Matching a set effective hole mass across crystals that contain cadmium

The search covers 11 crystals that contain cadmium. Its aim is an effective hole mass of 2.17 mₑ, within 0.03 mₑ. Each step is one calculation with PBEsol+D3 in SIESTA 5.4.2. These calculations start from structures relaxed with PBEsol.

The following table shows the minimum direct gap for each candidate. The values come from earlier calculations.

| candidate | minimum direct gap (eV) |
|---|---|
| MgZn2Cd3Te6 (P3m1) | 0.999 |
| In2CdSe4 (I-4) | 0.949 |
| MgCdSn2O6 (R3) | 1.752 |
| MgCdHgTe3 (P3m1) | 0.561 |
| Ga2CdSe4 (I-4) | 1.487 |
| MgCdHgSe3 (P3m1) | 0.383 |
| Cd7HgS8 (Cm) | 1.069 |
| Zn6Cd2SeS7 (P3m1) | 1.423 |
| Cd7HgTe8 (Cm) | 0.602 |
| Mg2ZnCdO4 (Pm) | 1.185 |
| Cd7HgSe8 (Cm) | 0.496 |

Among crystals that contain cadmium, a larger minimum direct gap mostly goes with a larger effective hole mass. This rule comes from earlier results. It is used to pick the next candidate.

Candidate one is Ga2CdSe4. The calculated value is 0.29 mₑ.

The target is higher. Hence MgCdSn2O6 is tried, whose minimum direct gap is larger at 1.752 eV. Its value is 2.17 mₑ.

This crystal is the one that was looked for.